## The biaxial strain in the (001) plane required for a chosen mean nearest-neighbour distance in AlInPt (half-Heusler)

In this exercise, the biaxial strain in the (001) plane is varied until the mean nearest-neighbour distance of AlInPt (half-Heusler) equals 2.6825 Å within 0.0020 Å. The values are calculated with r2SCAN using VASP. Only the settings 0, +1.2, +2.4 and +3.6 % may be used for runs. Intermediate values are not accessible.

A first calculation at 0 % gives a value of 2.6754 Å. We know from physics that stretching a crystal usually moves its atoms apart. With the present value too low, the appropriate next setting is +2.4 %, and the calculation there gives 2.6938 Å.

A straight line through the last two runs reaches the target at about +0.9 %. The nearest available setting is +1.2 %, which gives 2.6837 Å. The result therefore meets the target within the tolerance. In total, three runs were needed.

The table that follows records each of the preceding runs, listed in the order in which they were carried out.

| strain (%) | mean nearest-neighbour distance (Å) |
|---|---|
| 0 | 2.6754 |
| 2.4 | 2.6938 |
| 1.2 | 2.6837 |